For CdO (zinc blende), the thickness of a film with (110) faces is sought at which the electron affinity equals 4.470 eV to within 0.030 eV. The runs use PBE+D3 in SIESTA 5.4.2. Calculations can be done at 3.6, 7.3, 10.9 and 14.6 Å and at no other setting.

The search begins at 10.9 Å, with a result of 5.022 eV. This is too high, and one run does not show which way to go, so a second run is made at 14.6 Å. It gives 5.133 eV. Since the last step moved away from the target, the next run is at 7.3 Å, on the opposite side, and yields 4.837 eV. The direction was right, but the step was too short. A run further on, at 3.6 Å, gives 4.483 eV. The result lies close enough to 4.470 eV, so the search stops after four runs.